Adjusting strain along [001] under uniaxial stress to reach a chosen uniaxial stress in FeSe2 (Pnnm)

Target: a uniaxial stress of -2.28 GPa for FeSe2 (Pnnm), within 0.40 GPa. To get there, the strain along [001] under uniaxial stress is changed and each run is calculated in VASP 6.6.1 with PBEsol. Runs can be done only at -2, -1, +1 and +2 %.

Beginning with +1 %, the value comes out at 2.16 GPa.

More stretching needs more tensile stress. With the value too high, that points to -2 % as the next setting. Result: -4.45 GPa.

On a linear estimate the target lies at about -1.0 %. The closest setting that can be run is -1 %: -2.21 GPa.

Done after three runs. The setting -1 % gives -2.21 GPa.